We look among 10 films that contain tin for one whose minimum direct gap is 1.7 eV, to within 0.1 eV. Each candidate is calculated separately with PBE in Quantum ESPRESSO 7.5.

For every candidate, the mean nearest-neighbour distance is available from earlier calculations. They are listed below.

| candidate | crystal structure | film | mean nearest-neighbour distance (Å) |
|---|---|---|---|
| SnS2(110) | Fd-3m | 10.5 Å | 2.55 |
| SnS(110) | Pnma | 3.8 Å | 2.59 |
| SnTe(001) | rock salt | 9.6 Å | 3.10 |
| SnF2(001) | P4_12_12 | 8.5 Å | 2.11 |
| Cs2SnI6(111) | Fm-3m | 7.0 Å | 3.15 |
| CsKSnCl6(110) | F-43m | 7.4 Å | 2.68 |
| Sn3Te2(010) | P2_1/m | 4.0 Å | 2.98 |
| SnPb2S3(110) | I4/mmm | 6.0 Å | 2.65 |
| SnPbO2(11-20) | R3m | 7.6 Å | 2.13 |
| Ge3SnPb2(100) | I-4m2 | 4.5 Å | 2.73 |

Earlier results on films that contain tin link the two properties. Where the mean nearest-neighbour distance is larger, the minimum direct gap is mostly smaller, and this guides which candidate to try.

The first run, for SnTe(001), gives 0.3 eV.

Too low. So next a crystal with a smaller mean nearest-neighbour distance: SnS(110), whose mean nearest-neighbour distance is 2.59 Å. It gives 1.1 eV.

Linear estimate from the last two results: a mean nearest-neighbour distance of about 2.21 Å. The closest remaining candidate is SnPbO2(11-20) (2.13 Å). Result: 1.4 eV.

Since that is too low, we pick a crystal with a smaller mean nearest-neighbour distance, namely SnF2(001) at 2.11 Å. It gives 4.4 eV.

So this is where the search stops. Going by the results so far and the rule we used to pick candidates, the crystal we want should have a mean nearest-neighbour distance between 2.11 Å and 2.13 Å. None of the untried candidates falls in that range. The closest we got was SnPbO2(11-20)'s, at 1.4 eV.